Searching among crystals that contain sodium for a wanted bulk modulus

Our question: among 15 crystals that contain sodium, which one has a bulk modulus of 99.3 GPa, to within 3.0 GPa? Each candidate is calculated separately with PET-MAD-S 1.6 in UPET.

The following table collects the volume per atom of each candidate from earlier calculations.

| candidate | structure | volume per atom (Å³) |
|---|---|---|
| NaLaZn4P4 | P2/m | 19.64 |
| NaMgAs | P4/nmm | 22.73 |
| NaLiBr2 | P4/mmm | 23.70 |
| NaScW2O8 | I-4 | 11.69 |
| Na5Ag3Se4 | P-43m | 23.70 |
| NaLi5Br2Cl4 | C2/m | 19.00 |
| NaSr2CBr | P4mm | 29.60 |
| NaTlGeF6 | F-43m | 15.71 |
| Cs2NaSbCl6 | Fm-3m | 31.34 |
| NaF | rock salt | 12.15 |
| NaLaTeSe | R3m | 31.24 |
| NaSrSb | P-62m | 31.70 |
| NaMoO3 | cubic perovskite | 11.54 |
| Na5Li | P-3m1 | 35.28 |
| NaAgSe | P4/nmm | 21.93 |

A useful pattern from earlier results: among crystals that contain sodium, a larger volume per atom mostly comes with a lower bulk modulus. We will use this as a guide.

To begin, we take Na5Ag3Se4, which gives 35.5 GPa. Since the value falls short, we look for a smaller volume per atom. NaF has 12.15 Å³, and its result is 53.5 GPa. To bring the value up toward the target, we try NaMoO3, with a smaller volume per atom of 11.54 Å³. The result is 180.8 GPa. Too high. The next candidate should have a larger volume per atom, so we take NaScW2O8, at 11.69 Å³, and get 98.2 GPa. We are now close enough to the target of 99.3 GPa, and this crystal is the one we wanted.